# The elastic constant C44 of crystals that contain nitrogen: locating a match

Among 8 crystals that contain nitrogen, which one has an elastic constant C44 of 56.4 GPa (within 5.0 GPa)? We compute candidates singly with PBE+D3(BJ) in CP2K 2026.2. The table below lists the formation energy for each candidate, taken from earlier calculations.

```
candidate    structure  formation energy (eV/atom)
ZnSiN2             R3m                       -0.59
InBSbN            P3m1                        0.14
ZnSnN2             R3m                        0.10
GaAlN2           P-4m2                       -1.01
AlN        zinc blende                       -1.53
AlN           wurtzite                       -1.55
Ga4SbPN2         I-42m                       -0.04
In2PN            P-4m2                        0.04
```

Among crystals that contain nitrogen, a higher formation energy mostly goes with a lower elastic constant C44, according to earlier results. This guides our choice of candidates.

We start with GaAlN2, which gives 160.9 GPa. Too high, so we turn to a higher formation energy and pick InBSbN (0.14 eV/atom). The result is 28.1 GPa. Fitting a straight line to the last two results places the target at a formation energy of about -0.11 eV/atom. Ga4SbPN2, at -0.04 eV/atom, is the closest of those left, and its result is 59.3 GPa. With this the target 56.4 GPa is reached, and this crystal is our answer. The search uses three runs.